Worked exercise: from a list of 9 crystals of space group Cm, identify one with a density of states near the Fermi level of 0.51 states/eV per atom, give or take 0.01 states/eV per atom. The calculations use TPSS in VASP 6.6.1 and are done one by one. The crystal structures had been relaxed beforehand with r2SCAN.

The known mean atomic masses of the candidates are these.

```json
[
  {"candidate": "SiPb2C", "mean atomic mass (u)": 113.6},
  {"candidate": "HfW3Si5", "mean atomic mass (u)": 96.7},
  {"candidate": "ZrW3Si5", "mean atomic mass (u)": 87.0},
  {"candidate": "Nb2W2Mo", "mean atomic mass (u)": 129.9},
  {"candidate": "SiGe2C", "mean atomic mass (u)": 46.3},
  {"candidate": "WMoP3N", "mean atomic mass (u)": 64.5},
  {"candidate": "NbWAs2P2", "mean atomic mass (u)": 81.4},
  {"candidate": "TiW3Si5", "mean atomic mass (u)": 82.2},
  {"candidate": "SiSn2C", "mean atomic mass (u)": 69.4}
]
```

We are guided by earlier results for crystals of space group Cm: within this group, a higher mean atomic mass mostly goes with a higher density of states near the Fermi level.

Take HfW3Si5 first. Its calculated density of states near the Fermi level is 0.37 states/eV per atom. The target has not been reached, and so the next choice is SiPb2C, with a higher mean atomic mass (113.6 u). This gives 0.37 states/eV per atom. Since the value is too low, we choose Nb2W2Mo, with a higher mean atomic mass of 129.9 u, and obtain 0.51 states/eV per atom. Nb2W2Mo meets the target with 0.51 states/eV per atom, after three runs.